## Screening crystals that contain europium for a target density of states near the Fermi level

To find a crystal among 10 crystals that contain europium with a density of states near the Fermi level of 1.709 states/eV per atom (within 0.040 states/eV per atom), candidates were calculated one after another at the WC level using FLEUR. Structural relaxation preceded these calculations and was done with PBEsol.

The previously known mean atomic masses of the candidates are collected in the following table.

| candidate | structure | mean atomic mass (u) |
|---|---|---|
| EuMn2P2 | P-3m1 | 64.8 |
| EuZn2Sb2 | P-3m1 | 105.2 |
| Eu2TeS | P4/mmm | 115.9 |
| Eu2AlPd2 | Fdd2 | 108.7 |
| EuZn2BiP | P3m1 | 104.5 |
| EuSe | rock salt | 115.5 |
| EuAl2Si2 | P-3m1 | 52.4 |
| EuB6 | Pm-3m | 31.0 |
| EuZn2AsP | P3m1 | 77.7 |
| EuO | rock salt | 84.0 |

Among crystals that contain europium, a higher mean atomic mass has mostly gone with a higher density of states near the Fermi level in earlier results, and the choice of candidates is guided by this. A first calculation for EuMn2P2 gives 0.842 states/eV per atom. Being too low, this led us to a candidate with a higher mean atomic mass, namely Eu2TeS (115.9 u), for which the calculation gives 1.787 states/eV per atom. On a linear estimate from the two most recent results, the target corresponds to a mean atomic mass near 111.7 u. The closest remaining candidate is Eu2AlPd2, at 108.7 u. Its result is 1.593 states/eV per atom. A linear estimate from the last two results places the target near a mean atomic mass of 113.0 u. The closest remaining candidate is EuSe, with 115.5 u. It gives 1.720 states/eV per atom. With this result, the search has found the crystal it was looking for, after four runs.